**Setting the pressure to hit a target lattice parameter a for Si4Ge3Sn4C5 (P3m1)**

To find the pressure that gives Si4Ge3Sn4C5 (P3m1) a lattice parameter a of 3.3710 Å (within 0.0030 Å), I ran CP2K 2026.2 with LDA at several settings. We can only run it at 0, 1.5, 3 and 6 GPa.

I started at 0 GPa. That gave 3.3855 Å.

We are too high at this point. It is known that pressure usually shortens the lattice parameters. That points to 3 GPa, which gives 3.3547 Å.

From the last two runs, a linear estimate gives roughly 1.4 GPa. So I ran 1.5 GPa, the nearest setting. That gave 3.3695 Å.

This lies within the tolerance of the target. The search took three runs.